Tuning the minimum direct gap of SnSeS (P6_3mc) by biaxial strain in the (0001) plane

For SnSeS (P6_3mc), we need the biaxial strain in the (0001) plane at which its minimum direct gap comes to 1.405 eV within 0.020 eV. We find it with HSE06 runs in PySCF. Structural relaxation was done separately, with r2SCAN+D3(BJ). Runs can only be done at 0, +1, +2 and +3 %.

Starting at 0 %, the calculation yields 1.753 eV.
Because the first run already sat at one end of the range and came out too high, the search can only move to one side. With +2 %, the result is 1.673 eV.
Still short of the target, though in the right direction, we continue to +3 % and get 1.416 eV.
That is close enough to the target of 1.405 eV, and the search stops here.

For reference, all runs appear in the following table in order of execution.

<table>
<tr><th>strain (%)</th><th>minimum direct gap (eV)</th></tr>
<tr><td>0</td><td>1.753</td></tr>
<tr><td>2</td><td>1.673</td></tr>
<tr><td>3</td><td>1.416</td></tr>
</table>